Which of 12 crystals of space group P3m1 has an elastic constant C33 of 82.14 GPa, within 7.00 GPa? To answer this, we calculate the elastic constant C33 of one candidate after another with PET-MAD-S 1.6 in UPET. The table below lists the mean nearest-neighbour distance of the candidates, as obtained in earlier calculations.

| candidate | mean nearest-neighbour distance (Å) |
|---|---|
| GaInBiP | 2.6012 |
| MgSnN2 | 2.0451 |
| Nb5MoP3C3 | 2.3077 |
| Al2GaBSb4 | 2.5209 |
| Zn2AsI | 2.4755 |
| HgPbSeS | 2.6913 |
| Zn2HgTe2S | 2.5762 |
| InCuTe2 | 2.6487 |
| Ge7SnPb4 | 2.6323 |
| Al2GaSb3 | 2.6688 |
| BaHfS3 | 2.6715 |
| Zn2BeSeS2 | 2.2403 |

For crystals of space group P3m1, earlier results indicate that the elastic constant C33 is mostly lower where the mean nearest-neighbour distance is larger. The choice of candidate is guided accordingly. Starting with InCuTe2, we obtain 90.52 GPa. As the result is too high, we proceed to Al2GaSb3, whose mean nearest-neighbour distance of 2.6688 Å is larger. The calculation gives 97.53 GPa. Contrary to the guide, the value for Al2GaSb3 departs from the target. The mean nearest-neighbour distance does not account for everything, and the search is continued. As the result is too high, we proceed to HgPbSeS, whose mean nearest-neighbour distance of 2.6913 Å is larger. The calculation gives 46.34 GPa. This is too low, so a crystal with a smaller mean nearest-neighbour distance is taken next: BaHfS3, with a mean nearest-neighbour distance of 2.6715 Å. It gives 78.72 GPa. The result matches the target of 82.14 GPa within the tolerance, so this is the crystal we were looking for.